Here the question is at which biaxial strain in the (100) plane the in-plane stress of ZrHf3N2 (Amm2) comes to −6.64 GPa (within 0.60 GPa). Calculations with PBE in VASP provide the answer. Runs are available at -1.5, -0.75, +0.75 and +1.5 % and at no other settings.

The first run, at +1.5 %, gives 5.67 GPa. The value so far is too high. Since more stretching needs more tensile stress, the next run moved to +0.75 %, which gave 2.94 GPa.

Following a straight line through the two most recent runs, we expect the target around −1.88 %. At −1.5 %, the nearest available setting, we obtain −6.39 GPa. This is close enough to −6.64 GPa to satisfy the tolerance, and the search stops at this point.

We list the complete sequence of runs below, from first to last.

| strain (%) | in-plane stress (GPa) |
|---|---|
| 1.5 | 5.67 |
| 0.75 | 2.94 |
| −1.5 | −6.39 |